The elastic constant C33 of crystals that contain silicon and the choice of a crystal

The search covers 11 crystals that contain silicon, with an elastic constant C33 of 176.4 GPa, within 6.0 GPa, as the aim. One candidate at a time is calculated with r2SCAN+D3(BJ) in VASP 6.6.1. The following table gives, for each candidate, the volume per atom obtained in earlier calculations.

| candidate | structure | volume per atom (Å³) |
|---|---|---|
| SiBiTe3 | P-31m | 33.660 |
| SiS2 | P4_2/nmc | 20.697 |
| ZrSi3S8 | P-3m1 | 19.292 |
| SiSe2 | CdI2 type | 21.475 |
| AlSiPS | P3m1 | 21.125 |
| Si2GeC | I-42d | 14.778 |
| MgSiAs2 | I-42d | 22.995 |
| Zr3SiS8 | P-3m1 | 21.613 |
| SiO2 | CdI2 type | 9.307 |
| SiS2 | CdI2 type | 18.049 |
| Si2SnC | I-42d | 16.764 |

The choice is guided by earlier results for crystals that contain silicon, in which the elastic constant C33 is mostly lower where the volume per atom is larger.

Starting with MgSiAs2, the result is 78.0 GPa.

Since the result is too low, Si2GeC is taken next, with its smaller volume per atom of 14.778 Å³. It gives 233.3 GPa.

A straight line through the two latest results suggests a volume per atom near 17.789 Å³. The remaining crystal closest to it is SiS2 (CdI2 type) (18.049 Å³), with a result of 36.4 GPa.

The last two results, joined by a straight line, point to a volume per atom of about 15.723 Å³. Of the remaining crystals, Si2SnC, with 16.764 Å³, is closest and gives 172.4 GPa.

This is the crystal in question, and no further candidates need be examined.